Using VASP 6.6.1 with PBE, we search for the biaxial strain in the (001) plane at which the density of states near the Fermi level of Mn3GaFe3Ge (P4mm) equals 0.791 states/eV per atom within 0.004 states/eV per atom. Calculations can only be run at the following settings: 0, +0.75, +1.5 and +2.25 %.

We start at 0 %, which gives 0.702 states/eV per atom. At the extreme setting the value is too low. With no setting further out to try, the search has to continue on the opposite side, and +0.75 % is the next candidate. Its result is 0.720 states/eV per atom. The direction was right but the step too short, so we continue to +1.5 %, which gives 0.748 states/eV per atom. A straight line through the last two runs reaches the target at about +2.65 %. The nearest available setting is +2.25 %, which gives 0.791 states/eV per atom. This is within the tolerance, so the search stops here.